The question addressed here is at which biaxial strain in the (001) plane the mean nearest-neighbour distance of MoSiGe (Pnma) comes to 2.5435 Å within 0.0010 Å. Calculations with PBEsol in GPAW 26.7.0 provide the answer. Runs can be carried out at -1.2, 0, +1.2 and +2.4 %, and at no other setting.

The opening run is made at 0 % and gives 2.5350 Å.

Physical reasoning fixes the next step. The present value is too low, and stretching a crystal usually moves its atoms apart, so the search continues with +1.2 %, giving 2.5435 Å. The result therefore matches the target of 2.5435 Å within the tolerance, and no further runs are needed.